Finding the strain along [010] under uniaxial stress that gives W3MoSe6S2 (Pm) a chosen density

Task: find the strain along [010] under uniaxial stress that brings the density of W3MoSe6S2 (Pm) to 8.459 g/cm³. The result may deviate by 0.010 g/cm³. We compute with PBE+D3(BJ) in GPAW 26.7.0. Only the following settings can be computed: -1.5, 0, +1.5 and +3 %.

The first run is at 0 %. It gives 8.542 g/cm³. The value so far is too high. We know that stretching a crystal usually lowers its density. The next setting is therefore +3 %. It gives 8.383 g/cm³. Draw a straight line through the last two points. It meets the target near +1.6 %. At +1.5 %, the closest setting, we get 8.460 g/cm³. This is close enough. The search is complete after three runs.